We look for the strain along [001] under uniaxial stress that gives Sr2TiNbO6 (P4/mmm) a uniaxial stress of 2.5 GPa, within 0.5 GPa, using PET-MAD-S 1.6 calculations in UPET. The settings that can be run are -1.6, -0.8, +0.8 and +1.6 %, and nothing in between.

At -1.6 %, the first run gives -5.2 GPa.

So far the result is too low, and it is known that more stretching needs more tensile stress. The search therefore continues with -0.8 % and obtains -2.5 GPa.

The last two runs, joined by a straight line, point to about +0.68 %. At +0.8 %, the nearest setting available, the result is 2.2 GPa.

Since this is within the tolerance, no further runs are needed. In total the search took three runs.

For reference, here are the runs just described, listed in the order in which they were done.

```
strain (%)  uniaxial stress (GPa)
-1.6                         -5.2
-0.8                         -2.5
0.8                           2.2
```